Finding a crystal with a chosen minimum direct gap among crystals of four elements

To find which of 14 crystals of four elements has a minimum direct gap of 2.1 eV within 0.1 eV, I calculated the minimum direct gap for one candidate at a time with PW91 in GPAW.

From earlier calculations we already know the mean nearest-neighbour distance of each candidate:

| candidate | structure | mean nearest-neighbour distance (Å) |
|---|---|---|
| ScAlCu2O4 | P-3m1 | 1.908 |
| HfTiSn2O6 | Amm2 | 1.980 |
| AlGaInP3 | P3m1 | 2.416 |
| AlGaInP3 | Imm2 | 2.425 |
| Sc2AlInN4 | P3m1 | 2.036 |
| Al2Ga4As5P | Cm | 2.456 |
| Sr2MoPbO6 | Fm-3m | 2.193 |
| Ca2InAgO4 | P4/mmm | 2.171 |
| CdPbTeSe | Pmm2 | 2.817 |
| Mg3HgSeS3 | P3m1 | 2.505 |
| SrHfAl2O6 | P4/mmm | 1.994 |
| ZnCd2SeS2 | P3m1 | 2.504 |
| AlInAsP | Pmm2 | 2.473 |
| HfTl2As2S6 | P-3 | 2.487 |

Among crystals of four elements, a larger mean nearest-neighbour distance has mostly gone together with a smaller minimum direct gap in earlier results, and we can use that to pick candidates.

First up is Ca2InAgO4, with a minimum direct gap of 1.8 eV.

Too low. A smaller mean nearest-neighbour distance should help, so Sc2AlInN4 is next, with a mean nearest-neighbour distance of 2.036 Å, and it gives 1.7 eV.

So Sc2AlInN4 didn't follow the trend. Its result is further off, and the mean nearest-neighbour distance is evidently not all that counts. To bring the value up, the next candidate needs a smaller mean nearest-neighbour distance. That is HfTiSn2O6, with 1.980 Å, which gives 2.1 eV.

So this crystal is the one, found after three runs.